## The band gap of crystals that contain silicon and the search for a target value

The question was which of 10 crystals that contain silicon would reach a band gap of 5.79 eV, to within 0.20 eV. To answer it, the band gap was calculated for one candidate after another with PBE+D3(BJ), using CP2K. The table below lists the formation energy of each candidate, taken from earlier calculations.

| candidate | formation energy (eV/atom) |
|---|---|
| LiSiNO (Pca2_1) | -1.971 |
| SiGeSn2O8 (Cmm2) | -1.769 |
| Ca2Hg3Si (R-3m) | -0.287 |
| SrSi2 (P6/mmm) | -0.308 |
| CaSi2 (P6/mmm) | -0.324 |
| Si3N4 (P6_3/m) | -1.200 |
| Si2Ge3SnN8 (Pm) | -0.291 |
| Si4GeC3 (Amm2) | 0.172 |
| Si4GeC3 (P-4m2) | 0.066 |
| SiPbN2 (R3m) | -0.175 |

Among crystals that contain silicon, a higher formation energy had mostly come with a smaller band gap in earlier results, so this trend was followed when picking candidates. The first calculation was for SrSi2, and the result was 0.00 eV. This was too low, so a crystal with a lower formation energy was chosen next: LiSiNO, whose formation energy was -1.971 eV/atom. It gave 5.66 eV. Since this was close enough to 5.79 eV, this crystal was the one looked for and the search ended after two runs.